Searching crystals that contain silicon for a chosen band gap

Which of 11 crystals that contain silicon has a band gap of 4.582 eV, within 0.200 eV? The band gap is calculated for one candidate at a time with PBE0 in VASP 6.6.1. Before these calculations, the structures had been relaxed with PBE, which is a different method.

The mean atomic mass is known for all candidates and is given below.

```
candidate       structure  mean atomic mass (u)
NaAlSi2O6            C2/c                 20.21
Li2In2SiGe3O12         P1                 34.07
TiCdSi2O7              C2                 29.86
Si3Ge5              P-43m                 55.93
ZrSiO4              P-3m1                 30.55
Si7Ge               P-4m2                 33.65
MgZnSi2N4            P2/m                 25.24
SnSiO4             I4_1md                 35.13
HfTiSi2O8              P1                 34.21
ZrSiO4              F-43m                 30.55
SiGe4SnN8              Pm                 39.24
```

To decide which candidate to try, we use what is known about crystals that contain silicon. Earlier results show that those with a higher mean atomic mass mostly have a smaller band gap.

Starting with NaAlSi2O6, we obtain 7.851 eV. This is too high, so the next candidate should have a higher mean atomic mass. We take SnSiO4, whose mean atomic mass is 35.13 u. It gives 4.686 eV. This result is within the tolerance, so this is the crystal being sought.